The task is to find, among 11 point defects in crystals that contain selenium, one with a change in volume per atom of -1.795 % ± 0.300 %. Candidates are calculated one after another with optB88-vdW in SIESTA. The table below summarises the distance to the site's neighbours for each candidate, taken from earlier calculations.

| candidate | crystal structure | defect | mean distance to neighbours (Å) |
|---|---|---|---|
| Ta2Mo2Se7S | P3m1 | 4.76% As | 2.57 |
| Bi5SbTe5Se4 | P3m1 | 8.33% I | 3.26 |
| NaLiCu2Se2 | P4mm | 12.5% Br | 3.16 |
| HgSe | P3_221 | S-doped, cell of 24 atoms | 2.53 |
| Mo4Te2Se3S3 | P3m1 | 25% Sb | 2.69 |
| Cd6Se5S | P3m1 | As-doped, cell of 36 atoms | 2.60 |
| Sn2Se3S | P2_1/m | 12.5% In | 2.77 |
| TiSnSe4 | P3m1 | Cl-doped, cell of 24 atoms | 2.66 |
| CrMoSe2S2 | P3m1 | 12.5% P | 2.43 |
| Sn4Se3S5 | P3m1 | 8.33% Bi | 2.89 |
| InAgSe2 | I-42d | 12.5% Zn | 2.55 |

Earlier results for point defects in crystals that contain selenium show that those with a larger distance to the site's neighbours mostly have a larger change in volume per atom. This guides the choice of the next candidate. The first candidate is S-doped HgSe, with a change in volume per atom of -0.973 %. The result lies above the target, which points to a smaller distance to the site's neighbours. The next candidate is CrMoSe2S2 with 12.5% P, with 2.43 Å, and it gives -1.692 %. The result for CrMoSe2S2 with 12.5% P, -1.692 %, meets the target, and the search ends there after two runs.